The biaxial strain in its plane at which BiSbTe3 (single layer) reaches a given effective hole mass

We look for the biaxial strain in its plane that brings the effective hole mass of BiSbTe3 (single layer) to 0.670 mₑ. A deviation of 0.005 mₑ is allowed. The method is WC, in GPAW. The structures come from an earlier relaxation with PBEsol. Runs are possible only at 0, +0.75, +1.5 and +3 %.

First run: 0 %. Result: 0.572 mₑ.

The first value was too low, and it came from an end setting. Only one direction is open. The next run uses +1.5 % and gives 0.636 mₑ.

A straight line through the last two runs reaches the target at about +2.30 %. The nearest available setting is +3 %. It gives 0.671 mₑ.

The result is close enough to 0.670 mₑ. The search ends after three runs.